Using GPAW and PBEsol, we look for the biaxial strain in the (100) plane at which the calculated minimum direct gap of HfSnPb2O6 (I4/m) equals 2.40 eV, allowing a deviation of 0.01 eV. Only -1.6, -0.8, 0, +0.8 and +1.6 % are available as settings for the runs, and any answer must be chosen from among them.

At 0 %, where we start, the calculation gives 2.35 eV. This is too low, and from a single run we cannot tell which way to go, so we make a second run at +1.6 %. It gives 2.28 eV. A straight line through the last two runs reaches the target at about −1.14 %. The nearest available setting is −0.8 %, and it gives 2.38 eV. If we draw a straight line through the two most recent results, it meets the target near −1.28 %. We therefore run at −1.6 %, the closest setting we can use, and get 2.40 eV. The result is within the accepted tolerance, so we can stop.